The question was at which biaxial strain in the (0001) plane the density of GaInO3 (R-3) would come to 6.63 g/cm³, with a tolerance of 0.01 g/cm³. Calculations with MACE-MPA-0 in MACE 0.3.16 were used to answer it. Runs were limited to -1.6, -0.8, 0, +0.8 and +1.6 %, and the answer was sought among these settings only.

We started at 0 %, which gave 6.69 g/cm³. The value at that point was too high. Since stretching a crystal usually lowers its density, the next run used +1.6 %, which gave 6.56 g/cm³.

A straight line through the last two runs reached the target at about +0.74 %. The nearest available setting was +0.8 %, which gave 6.63 g/cm³. This was close enough to the target, and we stopped the search at that point.